The goal was to identify which of 13 crystals that contain aluminium has a transverse speed of sound of 5.019 km/s to within 0.090 km/s. For this purpose, the transverse speed of sound was calculated with PBEsol in Quantum ESPRESSO, one candidate after another.

The table below gives the known mean atomic mass for every candidate.

```
candidate         mean atomic mass (u)
AlIn3P4 (P-43m)                   61.9
TiAl (NiAs type)                  37.4
NbAl (Cmmm)                       59.9
AlGaInP3 (P3m1)                   50.7
Al2Ru (Fddd)                      51.7
Al4SbP3 (P-43m)                   40.3
ScAl2InN4 (R3m)                   33.7
HfAlB4 (Pmmm)                     41.5
AlN (wurtzite)                    20.5
GaAlAs2 (P3m1)                    61.6
Al4Sb3As (P3m1)                   68.5
YAl2InN4 (P-42m)                  39.2
AlGaInP3 (Imm2)                   50.7
```

Earlier results for crystals that contain aluminium link a higher mean atomic mass to a lower transverse speed of sound in most cases, and this tendency served as a guide in choosing among them.

The search started with YAl2InN4, whose transverse speed of sound comes out as 3.354 km/s. As the value lies below the target, the search continued with ScAl2InN4, which has a lower mean atomic mass of 33.7 u and gives 5.053 km/s. ScAl2InN4 meets the target with 5.053 km/s, after two runs in total.